A search over pressure for the wanted mean nearest-neighbour distance of ZrH2 (I4/mmm)

Which pressure brings the mean nearest-neighbour distance of ZrH2 (I4/mmm) to 2.057 Å? We accept anything within 0.003 Å. To find out, we run r2SCAN in VASP. There are runs at 0, 5, 10 and 15 GPa. Those are the only settings we can use.

The search begins at 0 GPa, which gives 2.080 Å. The value came out too high. What we know is that pressure usually brings the atoms closer together. So 10 GPa is the sensible next step. It gives 2.038 Å. The last two runs define a straight line. That line reaches the target around 5.5 GPa. So we go to 5 GPa, which gives 2.057 Å. That result falls inside the tolerance. The search ends here, with three runs in total.